### Picking a crystal by its bulk modulus from crystals of space group P4/nmm

Our task is to find, among 8 crystals of space group P4/nmm, a crystal whose bulk modulus is 140 GPa, within 9 GPa. We use HSE06 in the unnamed plane-wave code and calculate one candidate after another.

Earlier calculations give us the mean nearest-neighbour distance of every candidate, listed here:

\begin{tabular}{lr}
\hline
candidate & mean nearest-neighbour distance (Å) \\
\hline
TaNbN & 2.224 \\
TaPd & 2.686 \\
ZrNiGe2 & 2.565 \\
TaCrN & 2.104 \\
LaPbO & 2.658 \\
ZrTiCu & 2.724 \\
V2Pd & 2.557 \\
LaSnO & 2.616 \\
\hline
\end{tabular}

Earlier results tell us something useful about crystals of space group P4/nmm: when the mean nearest-neighbour distance is larger, the bulk modulus is mostly lower. This guides which candidate we pick.

Our first candidate, TaCrN, gives 333 GPa.

We are above the target, which points to a larger mean nearest-neighbour distance. The next candidate is ZrNiGe2, with a mean nearest-neighbour distance of 2.565 Å, and it gives 127 GPa.

A straight line through the last two results puts the target at a mean nearest-neighbour distance of about 2.536 Å. Of the crystals left, V2Pd comes nearest, with 2.557 Å, and it gives 197 GPa.

This search ends without finding the crystal we wanted. According to the results so far and the rule we used to choose candidates, its mean nearest-neighbour distance should lie between 2.557 Å and 2.565 Å. None of the untried candidates has a mean nearest-neighbour distance in that range. Over all three runs, the closest result was the one for ZrNiGe2, at 127 GPa.